### A target substitution energy among point defects in crystals that contain nitrogen

Which of 11 point defects in crystals that contain nitrogen has a substitution energy of 6.834 eV, within 0.300 eV? We calculate the substitution energy for one candidate at a time, with HSE06 in the unnamed code.

Earlier calculations give the change in volume per atom of each candidate. The table lists them.

| candidate | crystal structure | defect | change in volume (%) |
|---|---|---|---|
| ZnSiN2 | Pna2_1 | Sb-doped, cell of 32 atoms | 4.0 |
| SiN2 | Pa-3 | Co-doped, cell of 48 atoms | 0.4 |
| ZnGaNO | Pca2_1 | P-doped, cell of 32 atoms | 4.0 |
| Ti2InN | P6_3/mmc | Se-doped, cell of 32 atoms | 4.9 |
| Hf8CN4 | R-3m | O-doped, cell of 26 atoms | −0.1 |
| Zr5C3N2 | R-3m | Nb-doped, cell of 30 atoms | −1.0 |
| MoN | P6_3/mmc | As-doped, cell of 32 atoms | 1.8 |
| Ti2GaN | P6_3/mmc | Al-doped, cell of 32 atoms | 0.1 |
| WN | WC type | Ti-doped, cell of 36 atoms | −0.4 |
| MgGa2SiN4 | I-42m | Ge-doped, cell of 40 atoms | 0.4 |
| Si3N4 | P6_3/m | Pd-doped, cell of 42 atoms | 1.5 |

Among point defects in crystals that contain nitrogen, a larger change in volume per atom mostly goes with a higher substitution energy, as earlier results show. This guides our next pick.

The first candidate is As-doped MoN. Its substitution energy comes out as 3.618 eV. The value falls short. We choose Sb-doped ZnSiN2, whose change in volume per atom of 4.0 % is larger. The calculation yields 6.696 eV. This is within the tolerance of the target, and the search stops after two runs.